Search among films with (100) faces that contain palladium for a given net spin moment per atom

We screen 10 films with (100) faces that contain palladium for a net spin moment per atom of 1.45 μB, within 0.04 μB, calculating one candidate after another with PBE in SIESTA 5.4.2. Structural relaxation preceded these calculations and was done with PBEsol. Each candidate's density of states near the Fermi level, as obtained in earlier calculations, is given in the table.

| candidate | crystal structure | film | DOS within 0.2 eV of the Fermi level (states/eV per atom) |
|---|---|---|---|
| Co2Ni3Pd(100) | – | 8 Å, Co at the surface | 1.30 |
| Ni3AuPd(100) | – | 7 Å, Au at the surface | 1.63 |
| Co3Pd(100) | Imm2 | 7.7 Å | 1.05 |
| Ni3PdPt2(100) | – | 8 Å, Pt at the surface | 1.46 |
| InNi3Pd(100) | – | 7 Å, In at the surface | 1.37 |
| Ni3PdPt(100) | – | 7 Å, Pt at the surface | 1.69 |
| Ni3Pd2(100) | – | 7 Å, Pd at the surface | 1.64 |
| Ni5Pd(100) | C2/m | 15.1 Å | 1.70 |
| Mn2Ni3Pd(100) | – | 8 Å, Mn at the surface | 0.86 |
| FeNi2Pd2Pt(100) | C2 | 6.5 Å | 1.14 |

In films with (100) faces that contain palladium, earlier results link a higher density of states near the Fermi level mostly to a smaller net spin moment per atom. This trend guides which candidate comes next.

We start with InNi3Pd(100), which gives 0.36 μB.

This is too low, so a crystal with a lower density of states near the Fermi level is next: Co3Pd(100), at 1.05 states/eV per atom. It gives 1.45 μB.

This lies within tolerance, so this crystal is the one sought.